# Dependence of the in-plane stress of LuH3O3 (P6_3) on biaxial strain in the (11-20) plane

This section determines, by PBEsol calculations in VASP, the biaxial strain in the (11-20) plane for which the in-plane stress of LuH3O3 (P6_3) is -4.0 GPa, within 0.4 GPa. Results may be obtained at -3, -1.5, +1.5 and +3 %, but not at intermediate or other settings.

The search begins at -1.5 %, where the result is -2.3 GPa. At this stage the result was too high. It is known that more stretching needs more tensile stress. Accordingly, the search moved to -3 %, where the calculated value was -4.0 GPa. This result lies within the tolerance, and the search ended.